**Finding the share of P replaced by N that gives AlP (zinc blende) its target mean nearest-neighbour distance**

We look for the share of P replaced by N that gives AlP (zinc blende) a mean nearest-neighbour distance of 2.017 Å, to within 0.010 Å, using LDA in CP2K 2026.2. The setup allows runs at 0, 25, 50, 75 and 100 % and at no other settings.

The run at 75 % gives 1.975 Å. That is too low, and one run does not show which way to go. A second run at 50 % gives 2.042 Å. The search ends here without a setting that fits. Results for 50 % and 75 % lie on either side of 2.017 Å, and neither is close enough. Of the two, 50 % is closest, giving 2.042 Å. Interpolating linearly between them gives about 59 %.